# Target minimum direct gap in crystals that contain nitrogen

The target is a minimum direct gap of 6.0 eV, within 0.1 eV. The candidates are 15 crystals that contain nitrogen. They are calculated one after the other with HSE06 in VASP. All structures come from an earlier relaxation with r2SCAN.

Already known for all candidates is the mean atomic mass, listed here:

| candidate | structure | mean atomic mass (u) |
|---|---|---|
| Sc3Al2InN6 | Amm2 | 32.3 |
| CN | Pnnm | 13.0 |
| In6P5N | P31m | 71.5 |
| LuAl2CNO | R-3m | 45.2 |
| GaBPN | Pmn2_1 | 31.4 |
| Ga5P4N | Imm2 | 48.7 |
| LaSc3N4 | P-43m | 41.2 |
| Al2GaIn2N5 | R3m | 42.3 |
| GaN | P4_2/mnm | 41.9 |
| InN | zinc blende | 64.4 |
| Al2PN | Pmn2_1 | 24.7 |
| MgWN2 | P6_3/mmc | 59.0 |
| AlIn3B2N6 | Cm | 39.8 |
| Y6ScBN8 | P2/m | 43.8 |
| Al2Ga3N5 | I-4m2 | 33.3 |

For crystals that contain nitrogen, mean atomic mass and minimum direct gap mostly move in opposite directions in earlier results. A higher mean atomic mass thus points to a smaller minimum direct gap. This rule is limited to crystals that contain nitrogen.

Y6ScBN8 is calculated first and gives 1.3 eV.

Since the result is too low, the next choice is CN, with a lower mean atomic mass of 13.0 u. The calculation gives 6.1 eV.

This is within the tolerance. The search is complete.